My aim in this section is to find the share of Al replaced by Ga at which Al5InAs5P (Cm) attains a lattice parameter c of 8.0689 Å, to within 0.0009 Å. The calculations were done with PBEsol, using VASP. The available data are limited to the settings 0, 40, 60, 80 and 100 %.

At 0 %, the starting point, the result is 8.0744 Å. I began at one end of the range of settings, and the result there was too high. All remaining candidates lie on the opposite side, so the second run uses 60 %. It gives 8.0685 Å. That is close enough to 8.0689 Å, and the search is complete.